Target: a volume per atom of 13.4 Å³ ± 0.1 Å³ for GeC (R-3m). The setting varied is biaxial strain in the (0001) plane, and each run is a GFN1-xTB calculation in tblite. The available settings are limited to -2.4, -1.2, 0, +1.2 and +2.4 %.

Run 1 is at 0 % and gives 12.9 Å³. The value so far is too low. Since stretching a crystal usually gives it more volume, the next run used +2.4 %, which gave 13.4 Å³. This is within the tolerance of the target, so the search ends here.